# Finding a set bulk modulus among crystals that contain aluminium

Target: a bulk modulus of 185.31 GPa, within 5.00 GPa. Candidates: 10 crystals that contain aluminium. Each is calculated in turn with MACE-MPA-0 in MACE 0.3.16.

The mean nearest-neighbour distance of each candidate is known from earlier calculations. The table lists them.

```
candidate,mean nearest-neighbour distance (Å)
Al2GaIn4Sb7 (R3m),2.755
Al2In2SbAs3 (Amm2),2.567
Al3InAs2N2 (P3m1),2.081
ScAl2BiO6 (P4/mmm),1.998
HfCrAlN3 (I4mm),2.042
Al2Ga2InP5 (Cm),2.398
La2AlNiO6 (P4/mmm),2.070
MgAlAu2 (P6_3/mmc),2.716
AlInSe3 (R3c),2.600
NaAl2Ag3B2S8 (C2),2.154
```

For crystals that contain aluminium, earlier results indicate that the bulk modulus is mostly lower where the mean nearest-neighbour distance is larger. The search uses this to decide which candidate to try. HfCrAlN3 is calculated first. It gives 236.89 GPa. That is too high. So the next candidate has a larger mean nearest-neighbour distance: NaAl2Ag3B2S8, with 2.154 Å. It gives 67.01 GPa. Linear estimate: a mean nearest-neighbour distance of about 2.076 Å. Nearest remaining candidate: Al3InAs2N2, with 2.081 Å. Result: 90.40 GPa. Below the target. A smaller mean nearest-neighbour distance is needed, so La2AlNiO6 comes next, with 2.070 Å. Its result is 182.56 GPa. That matches 185.31 GPa. Search done after four runs.